We determine the strain along [010] under uniaxial stress at which the density of states near the Fermi level of TaGa (Cmmm) reaches 0.364 states/eV per atom, within 0.005 states/eV per atom, using PBE calculations in VASP 6.6.1. Calculations are available only at -3, -1.5, 0, +1.5 and +3 %.

We begin at +3 %, which gives 0.457 states/eV per atom. At the extreme setting the first result was too high, which leaves settings on one side only. The next run, at +1.5 %, gave 0.429 states/eV per atom. A straight line through the two most recent points meets the target near −2.0 %. The run at −1.5 %, the nearest possible setting, yields 0.379 states/eV per atom. Drawing a straight line through the last two results gives about −2.4 % for the target. At −3 %, the nearest setting available, the result is 0.367 states/eV per atom. The search ends at −3 %, where the result, 0.367 states/eV per atom, agrees with 0.364 states/eV per atom within the tolerance.